Finding the biaxial strain in the (0001) plane that gives GaN (wurtzite) a chosen band gap

For GaN (wurtzite), we search for the biaxial strain in the (0001) plane that brings the band gap to 1.88 eV, accepting any result within 0.02 eV. All runs use LDA in GPAW 26.7.0. Runs are available at 0, +1, +2 and +3 % and at no other settings.

Starting at 0 %, we get a result of 2.01 eV.

With the first run at a limit of the range and its value too high, the remaining choices all lie on one side. The run at +1 % yields 1.89 eV.

That meets the target: at +1 % the result is 1.89 eV, found after two runs.